The volume per atom of TaNbP2 (C2) should come to 10.626 Å³, within 0.200 Å³. I search over the share of P replaced by N, with PET-OMAD-S in UPET 0.3.1. The available settings are 0, 33.3, 66.7, 83.3 and 100 %, and nothing in between.

First run, at 0 %: 15.509 Å³. Since the first run sat at an extreme setting and gave too high a value, only one direction is left to search. The next run used 66.7 %. It gave 12.443 Å³. Still short of the target. I move further, to 100 %: 10.669 Å³. That is within the tolerance, so I stop here.